## Finding the share of Sn replaced by Ge that gives SnC (wurtzite) a chosen mean nearest-neighbour distance

At which share of Sn replaced by Ge does the mean nearest-neighbour distance of SnC (wurtzite) come to 2.0094 Å, within 0.0070 Å? We answer this with PBEsol calculations in VASP. The available settings are 0, 16.7, 50, 83.3 and 100 %. No others can be used.

We start at 83.3 %. The result is 1.9881 Å.

The result falls short of the target. We need a second point to see the trend. At 16.7 %, the value is 2.0906 Å.

The results at 16.7 % and 83.3 % bracket the target. We try 50 %, which lies in between. The value is 2.0229 Å.

The settings 50 % and 83.3 % are neighbours. The target 2.0094 Å lies between their results. Neither result is within the tolerance. The closest is 50 %, with 2.0229 Å. A straight line between the two results reaches the target at about 63 %.

Below is the complete list of runs, in the order in which they were done.

```
share replaced (%)  mean nearest-neighbour distance (Å)
83.3                                             1.9881
16.7                                             2.0906
50                                               2.0229
```